### Biaxial strain in its plane needed for a chosen film height in BiSbTeSe2 (single layer)

At which biaxial strain in its plane does the film height of BiSbTeSe2 (single layer) reach 7.089 Å, within 0.010 Å? Calculations with PBE in GPAW are used to find out. Runs can be done only at 0, +1, +2 and +3 %, and at no other settings.

Run one is at 0 % and comes out at 7.244 Å.

Run one used an extreme setting, and its value was too high. That leaves settings on one side only, and +1 % comes next, giving 7.167 Å.

A linear estimate from the last two runs points to about +2.0 %. The closest setting we can use is +2 %, and it gives 7.093 Å.

That falls within tolerance, which finishes the search in three runs.

Below is a summary of all runs, in the same order in which they were carried out.

```
strain (%)  height (Å)
0                7.244
1                7.167
2                7.093
```